Problem: find the biaxial strain in the (110) plane at which the volume per atom of TiO2 (P4_2/mnm) reaches 10.49 Å³ within 0.05 Å³. The volume per atom is calculated with LDA in VASP. The set of permitted settings is restricted to -3, -1.5, 0, +1.5 and +3 %.

Starting at 0 %, the result is 10.11 Å³. Present result: too low. Relevant relation: stretching a crystal usually gives it more volume. Next setting: +3 %. Result at +3 %: 10.60 Å³. Since the target is bracketed by the runs at 0 % and +3 %, an intermediate setting, +1.5 %, is tried next. It gives 10.35 Å³. The target 10.49 Å³ is bracketed by the results for the adjacent settings +1.5 % and +3 %, and neither result is within the tolerance. Of the two, +3 % comes closer, at 10.60 Å³. Interpolating linearly, the target would be reached near +2.3 %.